### Search for the biaxial strain in the (001) plane that yields a specified strain normal to the plane in InAg2 (Cm)

The aim is to identify the biaxial strain in the (001) plane for which the strain normal to the plane of InAg2 (Cm) equals 1.661 % to within 0.300 %. This is addressed by calculations with VASP at the r2SCAN level. The set of settings for which runs are possible is limited to -2.4, -1.2, +1.2 and +2.4 %.

The initial run is performed at +1.2 % and gives -1.190 %. It is known that a crystal that is stretched in a plane usually gets thinner across it. With the value so far too low, -2.4 % was therefore calculated next, giving 3.079 %. A straight line through the last two results reaches the target at about -1.2 %. The nearest available setting, -1.2 %, gives 1.468 %. The target value, 1.661 %, is thus reached within the tolerance, and the search was stopped.